## Finding the wanted band gap among crystals that contain antimony

Which of 11 crystals that contain antimony has a band gap of 0.504 eV, within 0.040 eV? We calculate the band gap for one candidate at a time with RPBE in Quantum ESPRESSO. Structure relaxation was done separately, with r2SCAN, before these runs. The mean atomic mass of every candidate is already known and is listed below.

| candidate | mean atomic mass (u) |
|---|---|
| Li6BiSb (R-3m) | 47 |
| AlGa2In2SbAs4 (Cm) | 82 |
| Al3Ga3SbAs5 (Cm) | 66 |
| Ca4Sb2O (I4/mmm) | 60 |
| Ga2In4Sb3As3 (C2) | 99 |
| Ca4BiSbO (Cmcm) | 72 |
| Al2In4Sb3As3 (C2) | 92 |
| Ga3In2SbAs4 (Cm) | 86 |
| Au4SnSb (R3) | 171 |
| La5Sb3 (P6_3/mcm) | 132 |
| Al8In2Sb5P5 (Cm) | 60 |

The search is guided by earlier results for crystals that contain antimony: where the mean atomic mass is higher, the band gap is mostly smaller.

1. First we calculate Ga3In2SbAs4: the band gap is 0.000 eV.
2. This is too low, so the next candidate has a lower mean atomic mass: Li6BiSb, with 47 u. It gives 0.522 eV.

The search ends with this crystal, which meets the target after two runs.